Question: which of these 11 films with (100) faces reaches a minimum direct gap of 3.406 eV, within 0.100 eV? I answer it by calculating candidates one by one with PBEsol in the unnamed plane-wave code. Here is the mean nearest-neighbour distance of each candidate as known from earlier calculations.

```
candidate	crystal structure	film	mean nearest-neighbour distance (Å)
Al2In2S5O(100)	C2	4.5 Å	2.2647
Bi2SeO2(100)	I4/mmm	3.9 Å	2.2662
MgZn2Te3(100)	Imm2	4.4 Å	2.5873
SrCaTi2O6(100)	I-42m	5.4 Å	1.9421
NaLiAl2Se4(100)	C222_1	9.1 Å	2.4848
Sr2MgB2O6(100)	C2/m	11.8 Å	1.6566
SiO2(100)	P4_32_12	5.0 Å	1.6302
Cu2GeS3(100)	Imm2	9.4 Å	2.2161
SrO2(100)	Cmcm	7.7 Å	1.8050
KAg2AsO4(100)	I-42m	5.9 Å	1.9502
NbAlO4(100)	P2_1	14.6 Å	1.8770
```

Among films with (100) faces, a larger mean nearest-neighbour distance has mostly gone with a smaller minimum direct gap in earlier results, and this guides my choice.

The first candidate is Al2In2S5O(100). Its minimum direct gap is 1.038 eV. The value is too low, so the next candidate is SrO2(100), with a smaller mean nearest-neighbour distance of 1.8050 Å. It yields 2.489 eV. To bring the value up I need a smaller mean nearest-neighbour distance, so I calculate SiO2(100) (1.6302 Å) and find 5.788 eV. The straight line through the last two results crosses the target at a mean nearest-neighbour distance of about 1.7564 Å. I therefore calculate Sr2MgB2O6(100) (1.6566 Å), which gives 3.459 eV. With 3.459 eV, Sr2MgB2O6(100) is close enough to 3.406 eV. The search took four runs.